Target: in-plane stress of 3.58 GPa for CoSi2 (fluorite), within 0.40 GPa. Setting to vary: biaxial strain in the (001) plane. Calculations with r2SCAN in the unnamed plane-wave code. We can compute at -1.6, -0.8, +0.8 and +1.6 % and at no other settings.

First run at +0.8 %: 1.76 GPa. +1.6 % is next, because more stretching needs more tensile stress and the value so far is too low. It gives 3.59 GPa. This meets the target of 3.58 GPa. Done after two runs.